The question was at which biaxial strain in the (001) plane the minimum direct gap of ZnCdO2 (Cm) came to 0.372 eV, within 0.007 eV. This was answered by r2SCAN calculations in GPAW 26.7.0. Settings available for the runs: -4.5, -3, -1.5 and 0 %. Nothing in between could be run.

A first calculation at 0 % gave 0.421 eV. The first run had used a setting at one end of the range, and its result was too high. Only settings on one side were left, so −1.5 % came next. It gave 0.392 eV.

A linear estimate placed the target at about −2.5 %. The run was made at −3 % instead, as the nearest possible setting, and gave 0.356 eV. The search stopped without success. Runs at the neighbouring settings −3 % and −1.5 % fell on either side of the target, 0.372 eV, both outside the tolerance. −3 % was the closer, with 0.356 eV. By linear interpolation the target corresponded to about −2.3 %.